Calculations with r2SCAN in the unnamed code serve to establish the share of O replaced by N at which LiVMnO4 (Cmcm) attains a maximum atomic spin moment of 3.64 μB, within 0.02 μB. The available runs are restricted to the settings 0, 4.17, 6.25 and 12.5 %.

The first run, at 4.17 %, gives 4.04 μB.

This is above the target, and a single run does not show in which direction to move. A second run is therefore made at 12.5 %. It gives 3.65 μB. The value is within the tolerance of the target, so the search stops here, after two runs in total.